The question is which of 15 crystals that contain oxygen has an elastic constant C44 of 278 GPa, to within 10 GPa. The elastic constant C44 is calculated for one candidate at a time with UPET 0.3.1 at the PET-MAD-S 1.6 level. From earlier work, the volume per atom is available for each of the candidates, and is collected in the following table.

| candidate | volume per atom (Å³) |
|---|---|
| GaPO4 (I-4) | 14.814 |
| BPO4 (I-4) | 10.570 |
| Ba2TiO4 (I4/mmm) | 15.257 |
| Mg4Bi2O9 (P-3c1) | 11.480 |
| Zr2N2O (I4/mmm) | 17.793 |
| SO3 (R-3c) | 7.631 |
| MgO (P4_2/mnm) | 12.365 |
| SiO2 (rutile) | 7.795 |
| VInPb2O6 (P4/mmm) | 13.028 |
| Li8GeO6 (P6_3cm) | 9.211 |
| NaInW2O8 (I-4) | 11.965 |
| RuO2 (rutile) | 10.400 |
| Ba2AuClO2 (R-3m) | 26.190 |
| CsLaMoO5 (P4/nmm) | 18.948 |
| NbInSi2O8 (I-4m2) | 10.626 |

In earlier results for crystals that contain oxygen, the volumes per atom and elastic constants C44 have mostly moved in opposite directions, a larger volume per atom usually meaning a lower elastic constant C44. The selection follows this pattern.

We begin with VInPb2O6, which gives 20 GPa.

To raise the result, a candidate with a smaller volume per atom is needed, and SO3 (7.631 Å³) is calculated next, giving 283 GPa.

This is the crystal that was looked for, and no further candidates need be examined.